At which share of Sr replaced by Ca does the density of Sr2TiPbO6 (I4/m) come to 5.91 g/cm³, within a tolerance of 0.05 g/cm³? To answer this, a series of PBEsol calculations was run in the unnamed code. Calculations are available only at 0, 25, 50, 75 and 100 %, so the answer can be given only in terms of these settings.

A first calculation at 25 % gives a value of 6.44 g/cm³. This is too high, and a single run does not show in which direction the setting should move, so a second run is made at 0 %, giving 6.66 g/cm³. A linear estimate from the two latest runs gives about 85 % for the target, and the nearest available setting, 75 %, produces 6.00 g/cm³. Since the step moved towards the target but did not reach it, the next run goes further in the same direction, to 100 %, and returns 5.76 g/cm³. Since the target of 5.91 g/cm³ falls between the results at 75 % and 100 %, two adjacent settings, and neither is within the tolerance, the search concludes without a match. The nearer of the two is 75 %, which gave 6.00 g/cm³, and a linear interpolation suggests that the target would be reached near 84 %.